Calculations with PBE0@PBE in GPAW 26.7.0 were used to find the thickness of a hydrogen-capped film with (11-20) faces at which Si3Ge (P3m1) has a band gap of 4.298 eV, within 0.100 eV. Before these calculations, the structures were relaxed with PBE. The settings at which runs are possible are limited to 3.9, 7.8, 11.7 and 15.6 Å.

A first run was made at 15.6 Å and gave 2.098 eV. Since the first run already used an extreme setting and its value came out too low, the search could only continue in one direction. The next run was made at 7.8 Å, which gave 2.972 eV.

This moved toward the target but not far enough, and the next run was made further on, at 3.9 Å. It gave 4.315 eV. The tolerance is met by this value, so the search was concluded.